Using MACE 0.3.16 with MACE-MPA-0, candidates among 16 germanium-doped crystals are calculated one by one until one has a substitution energy of 1.913 eV, within 0.100 eV. From previous calculations, the distance to the site's neighbours of each candidate is listed below.

| candidate | crystal structure | defect | mean distance to neighbours (Å) |
|---|---|---|---|
| GaCo3 | P6_3/mmc | Ge-doped, cell of 24 atoms | 2.5468 |
| AlInS3 | R3c | Ge-doped, cell of 30 atoms | 2.5492 |
| AlB2N3 | I-4m2 | Ge-doped, cell of 30 atoms | 1.8413 |
| MoN | P6_3/mmc | Ge-doped, cell of 32 atoms | 2.3117 |
| Al4GaSb4P | R3m | Ge-doped, cell of 40 atoms | 2.7359 |
| Al3Pt2 | P-3m1 | Ge-doped, cell of 30 atoms | 2.8396 |
| BP | I-4m2 | Ge-doped, +1.5% biaxial strain in the (001) plane, cell of 32 atoms | 2.2371 |
| Cu2ZnSnS4 | I-4 | Ge-doped, cell of 32 atoms | 2.5679 |
| KAlSiO4 | P31c | Ge-doped, cell of 42 atoms | 1.7559 |
| GaAlAs2 | Cm | Ge-doped, cell of 24 atoms | 2.4733 |
| Li2GaAu | F-43m | Ge-doped, cell of 32 atoms | 2.7043 |
| CoSi2 | I4/mmm | Ge-doped, +1% biaxial strain in the (001) plane, cell of 24 atoms | 2.3627 |
| Al3NiCuPt | R3m | Ge-doped, cell of 24 atoms | 2.7857 |
| TiNbAl2Ru4 | R-3m | Ge-doped, cell of 32 atoms | 2.6531 |
| ZnTe | wurtzite | Ge-doped, cell of 36 atoms | 2.8666 |
| TiTaAl12Mo2 | I4/mmm | Ge-doped, cell of 32 atoms | 2.7623 |

Choice of candidate uses a trend from earlier results: among germanium-doped crystals, those with a larger distance to the site's neighbours mostly have a lower substitution energy.

Beginning with Ge-doped TiNbAl2Ru4 gives 0.365 eV. To bring the value up, Ge-doped BP is chosen (distance to the site's neighbours 2.2371 Å, smaller). Result: 2.008 eV. This crystal fits the target, and the search ends after two runs.